Searching crystals that contain chlorine for a given band gap

Among 15 crystals that contain chlorine, we are looking for one with a band gap of 4.591 eV, within 0.200 eV. We compute the band gap for one crystal after another, using LDA in CP2K. From earlier calculations, we already know the formation energy of each candidate:

\begin{tabular}{lr}
\hline
candidate & formation energy (eV/atom) \\
\hline
CuBiPCl (P3m1) & -0.256 \\
ZrNCl (R-3m) & -2.247 \\
Ti2BrN2Cl (Pmm2) & -1.886 \\
ZnSeCl (P2\_1/m) & -0.784 \\
PN2Cl (P3m1) & 0.342 \\
RbKAl2Cl8 (Cmmm) & -1.866 \\
MgCdCl4 (C2/m) & -1.634 \\
KTiPCl (R3m) & -1.137 \\
Cs2CdSnCl6 (P4/mmm) & -1.645 \\
Sb2AsI2Cl (Pmc2\_1) & -0.458 \\
Bi4NClO4 (C2/m) & -0.822 \\
NaCl (Cmcm) & -1.942 \\
GaCuAsCl (R3m) & -0.181 \\
CaCl2 (fluorite) & -2.663 \\
CuCl2 (fluorite) & -0.303 \\
\hline
\end{tabular}

We can use a trend from earlier results: among crystals that contain chlorine, when the formation energy goes up, the band gap mostly goes down. So when the band gap should be smaller, we pick a candidate whose formation energy is higher.

The first candidate is KTiPCl, which gives 0.000 eV. This is below the target. The next crystal is CaCl2, whose formation energy of -2.663 eV/atom is lower. It gives 4.544 eV. That settles it: this is the crystal we were looking for, found after two runs.